**Finding one of the crystals that contain iron with the wanted density of states at the Fermi level**

We set out to find which of 8 crystals that contain iron has a density of states at the Fermi level of 0.445 states/eV per atom, within 0.020 states/eV per atom, calculating the density of states at the Fermi level with r2SCAN in the unnamed plane-wave code for one candidate at a time. We took the crystal structures as relaxed earlier with PBE. The mean atomic mass of every candidate is already known and is listed in the table below.

```
candidate  structure  mean atomic mass (u)
Fe4Ni           C2/m                    56
FeCo       CsCl type                    57
Fe5Co2Pd3     P4/mmm                    72
FeCoPd2       P4/mmm                    82
Al2Ga3Fe5       C2/m                    54
Fe5Co2Ni3     P4/mmm                    57
FeCoNi2       P4/mmm                    58
AlGaFe2       P4/mmm                    52
```

For crystals that contain iron, previous results indicate that the density of states at the Fermi level tends to be lower where the mean atomic mass is higher, and the choice of the next candidate followed this trend.

A first calculation, for AlGaFe2, yielded a density of states at the Fermi level of 1.024 states/eV per atom.

This is too high, so we turned next to a crystal with a higher mean atomic mass, namely Fe5Co2Pd3, whose mean atomic mass is 72 u. It gave 0.449 states/eV per atom.

That matches the target of 0.445 states/eV per atom, and the search was complete.